We want the biaxial strain in the (001) plane at which the mean nearest-neighbour distance of SiGe5N8 (I-4) comes to 1.799 Å, give or take 0.001 Å, and we are finding it with PET-MAD-S 1.6 in UPET. Runs are only possible at -0.75, 0, +0.75 and +1.5 %.

Starting from +1.5 %, we get 1.808 Å.

So far the result is too high. Since stretching a crystal usually moves its atoms apart, we moved to +0.75 % next, and that gave 1.805 Å.

A straight line through the last two runs reaches the target at about -0.75 %. The nearest setting we can use is -0.75 %, which gives 1.799 Å.

We are now within the tolerance of the target, so no further runs are needed. In total the search took three runs.